Using revPBE in SIESTA 5.4.2, the volume per atom was computed candidate by candidate to find, among 10 crystals of space group I-4, one at 9.8 Å³ within 0.8 Å³.

For all candidates, the mean atomic mass was available beforehand and is listed below.

```
candidate	mean atomic mass (u)
SnCO4	32
Cu2ZnSnS4	55
GaInCdSe4	88
In2CdSe4	94
ZrHfGe2O8	45
SnSiO4	35
GeSnO4	43
ZrZnCu2S4	51
Si5GeN8	23
Ga2CdSe4	81
```

Among crystals of space group I-4, a higher mean atomic mass had mostly gone with a larger volume per atom in earlier results, and this was used to select the next candidate.

1. The first candidate was ZrZnCu2S4, with a calculated volume per atom of 21.2 Å³.
2. The result exceeded the target, so a candidate with a lower mean atomic mass was calculated next. For Si5GeN8, with 23 u, the result was 10.2 Å³.

This crystal was accordingly the one sought, and no further candidates were examined after two runs.